To find the biaxial strain in the (001) plane for which the volume per atom of Ta (bcc) is 17.606 Å³ (within 0.020 Å³), I ran a series of PBEsol calculations in the unnamed code. Only -0.5, 0, +0.5 and +1 % can be used as settings.

The first run, at 0 %, gives 17.643 Å³. The value so far is too high. Since stretching a crystal usually gives it more volume, I moved to -0.5 %, which gave 17.563 Å³. Since the target of 17.606 Å³ lies between the results of the adjacent settings -0.5 % and 0 %, and neither is within the tolerance, the search stops here without a match. I take 0 % as the closest setting (17.643 Å³). A linear estimate puts the target at about -0.23 %.